The question addressed is which share of N replaced by C brings the volume per atom of TiNbN2 (P4/mmm) to 10.327 Å³, within 0.030 Å³. Answers are obtained from r2SCAN calculations carried out in VASP. Calculations are available only at the following settings: 0, 25, 50, 75 and 100 %.

The initial setting is 100 %. This gives 10.743 Å³. The first run used the extreme setting, and the value it gave is too high. Only settings on one side of the range remain, so 75 % is tried next. It gives 10.628 Å³. A linear estimate from the last two runs places the target near 10 %. The closest setting available is 0 %, which yields 10.181 Å³. Drawing a straight line through the two most recent points, one expects the target at roughly 24 %. The run at 25 %, the nearest available setting, gives 10.335 Å³. This is within the tolerance around the target, and no further runs are needed. The search required four runs in total.

For reference, all runs discussed so far are collected below, in chronological order.

| share replaced (%) | volume per atom (Å³) |
|---|---|
| 100 | 10.743 |
| 75 | 10.628 |
| 0 | 10.181 |
| 25 | 10.335 |